Finding which of the films with (10-10) faces reach a wanted surface energy

Among 8 films with (10-10) faces, a crystal with a surface energy of 0.38 J/m² is sought, with a tolerance of 0.03 J/m². Each candidate is calculated in turn, using PBE+D3(BJ) in CP2K.

The table below lists the mean nearest-neighbour distance for each candidate. The values come from earlier calculations.

| candidate | crystal structure | film | mean nearest-neighbour distance (Å) |
|---|---|---|---|
| LiCl(10-10) | wurtzite | 3.4 Å | 2.2717 |
| AlGa2In3As3P3(10-10) | P31m | 12.3 Å | 2.4505 |
| ZnO(10-10) | wurtzite | 11.2 Å | 1.9403 |
| SnO2(10-10) | P3_121 | 7.6 Å | 1.9977 |
| CdSe(10-10) | wurtzite | 7.5 Å | 2.6079 |
| Al2GaB3P3N3(10-10) | P31m | 9.6 Å | 1.7201 |
| CdS(10-10) | wurtzite | 14.3 Å | 2.5143 |
| CuSn(10-10) | NiAs type | 3.6 Å | 2.5767 |

Among films with (10-10) faces, a larger mean nearest-neighbour distance mostly goes with a lower surface energy, as earlier results show. The search uses this to choose the next candidate.

The first candidate, ZnO(10-10), gives 1.14 J/m². Since the result lies above the target, a crystal with a larger mean nearest-neighbour distance is taken next: AlGa2In3As3P3(10-10), at 2.4505 Å, which gives 0.57 J/m². Since the result is too high, CuSn(10-10) is chosen next for its larger mean nearest-neighbour distance of 2.5767 Å. It yields 0.99 J/m². The result for CuSn(10-10) runs against the expected trend. Thus the mean nearest-neighbour distance is not the only factor. Since the result is too high, CdSe(10-10) is chosen next for its larger mean nearest-neighbour distance of 2.6079 Å. It yields 0.40 J/m². The result meets the target of 0.38 J/m² within the tolerance. This crystal is the one sought, and the search ends after four runs.